Which of the films with (010) faces that contain germanium has the work function we want

Here's the question. We have 12 films with (010) faces that contain germanium. Which one has a work function of 4.5 eV, within 0.1 eV? We calculate the work function with r2SCAN in the unnamed plane-wave code, one candidate at a time.

Earlier calculations gave the mean nearest-neighbour distance for every candidate. The table lists them.

```
candidate,crystal structure,film,mean nearest-neighbour distance (Å)
Ti3CoPd2Ge3(010),Amm2,5.7 Å,2.52
TiSiGe(010),Fdd2,10.8 Å,2.56
Rh2SiGe(010),Pmc2_1,12.9 Å,2.36
Hf3CoPd2Ge3(010),Amm2,11.8 Å,2.57
Ti4PtSi2Ge(010),–,"7 Å, Pt at the surface",2.55
AuPdGe4Sn4(010),–,"12 Å, Ge at the surface",2.73
PdPtSiGe(010),Pmc2_1,18.3 Å,2.44
Ti4PdSi2Ge(010),–,"7 Å, Pd at the surface",2.54
ScZrGa2Ge2(010),Amm2,5.8 Å,2.78
GdYGe2(010),Amm2,4.3 Å,2.73
Ti2SiGe(010),C2/m,3.6 Å,2.61
TiNiGe2(010),Pmn2_1,11.5 Å,2.46
```

For films with (010) faces that contain germanium, a larger mean nearest-neighbour distance mostly goes with a smaller work function. That is what earlier results show. So it guides our choice.

1. For PdPtSiGe(010), the work function is 4.2 eV. That's our starting point.
2. Below target. Next is Rh2SiGe(010), whose mean nearest-neighbour distance is smaller, at 2.36 Å. We get 4.5 eV.

So this is the crystal we were looking for.